Locating the strain along [1-100] under uniaxial stress that yields a desired minimum direct gap for Se (P3_221)

For Se (P3_221), we vary the strain along [1-100] under uniaxial stress until the minimum direct gap matches 0.349 eV to within 0.008 eV, calculated with LDA in Elk. These calculations start from structures relaxed with PBE+D3(BJ). No setting other than -4.5, -3, -1.5 and 0 % can be sampled.

The first run, at 0 %, gives 0.418 eV.

The first run used a setting at one end of the available range and gave a value above the target, so only settings on one side remain. The next run, at -1.5 %, gives 0.351 eV. This value falls inside the tolerance, which concludes the search.